I looked among 10 crystals of space group F-43m for an elastic constant C44 of 43 GPa, within 2 GPa. The elastic constant C44 was calculated for one candidate after another, with PET-OMat-S in UPET.

For each candidate, the volume per atom is already known from earlier calculations. I collect these values in the following table.

| candidate | volume per atom (Å³) |
|---|---|
| Li2CuPb | 16.79 |
| NbCo4W | 12.33 |
| CsRbSnBr6 | 38.57 |
| YHfFe4 | 14.84 |
| LaLuFe4 | 16.43 |
| BaInCuH6 | 13.15 |
| MnInFeCo | 13.41 |
| ErYCdAg | 24.88 |
| ErAg4Re | 18.95 |
| Co5CuTe8 | 21.55 |

I relied on a trend seen in earlier results for crystals of space group F-43m: where the volume per atom is larger, the elastic constant C44 mostly falls.

My first calculation was for Co5CuTe8. The result is 25 GPa.

Too low, so I looked for a smaller volume per atom and took Li2CuPb (16.79 Å³). The result is 42 GPa.

This crystal meets the target of 43 GPa, and I ended the search here.